# Finding the share of P replaced by N at which InP (zinc blende) has the wanted shear modulus

For InP (zinc blende), the task is to tune the share of P replaced by N until the shear modulus is 45.4 GPa, within 1.0 GPa. Each setting is calculated with r2SCAN in the unnamed code. We can run the calculation at 0, 25, 50, 75 and 100 %, but not at settings between these values.

Our first calculation was done at 0 %. It gives 34.3 GPa.

The first run already used the setting at the end of the range, and its value came out too low. Only settings on one side remain, so the next run used 25 %, which gave 35.8 GPa.

The direction was right, but the step was too short. At 50 %, further along, the result is 39.1 GPa.

The last two runs define a straight line that crosses the target at about 98 %. At 100 %, the closest setting we can use, the result is 54.5 GPa.

Taking a straight line through the last two runs, we expect the target near 70 %. The run at 75 %, the nearest setting available, gives 44.8 GPa.

The value is within the tolerance, and we stopped the search at this point, after five runs in total.